**Matching a wanted maximum atomic spin moment across crystals of space group F-43m**

Calculations with PBE in FLEUR, one candidate at a time, look for a maximum atomic spin moment of 3.4 μB within 0.1 μB among 12 crystals of space group F-43m.

Known densities of states near the Fermi level of the candidates, taken from earlier calculations, are listed below.

| candidate | DOS within 0.2 eV of the Fermi level (states/eV per atom) |
|---|---|
| ZrNbFe4 | 1.13 |
| AlCoNiCu | 1.27 |
| MnGaPtOs | 0.63 |
| AlCoCuIr | 1.05 |
| FeCoNiPb | 1.27 |
| GdCdHgPt | 0.60 |
| MnGaNiSn | 0.48 |
| MnAlNiSn | 0.68 |
| AlCoAgIr | 1.09 |
| AlCoNiIr | 0.75 |
| MnNiGeSn | 0.87 |
| MnInNiSn | 0.46 |

Among crystals of space group F-43m, those with a higher density of states near the Fermi level have mostly had a smaller maximum atomic spin moment in earlier results, which guides the search.

AlCoCuIr first. Its maximum atomic spin moment comes out as 1.0 μB. Since the result falls short, the next pick has a lower density of states near the Fermi level: MnGaPtOs at 0.63 states/eV per atom, yielding 3.4 μB. Match found after two runs: this crystal meets 3.4 μB within tolerance.